Using Quantum ESPRESSO with PBEsol, we search for the thickness of a film with (0001) faces at which the band gap of ZnSnO3 (R-3) equals 2.132 eV, allowing 0.040 eV. Runs can be performed at 4.7, 9.4, 14 and 18.7 Å, but not at any intermediate setting.

The first calculation, at 14 Å, yields 1.854 eV.

Too low so far. To see which way to move, we add a run at 9.4 Å, giving 2.106 eV.

The run at 9.4 Å gives 2.106 eV and meets the target, so the search ends after two runs.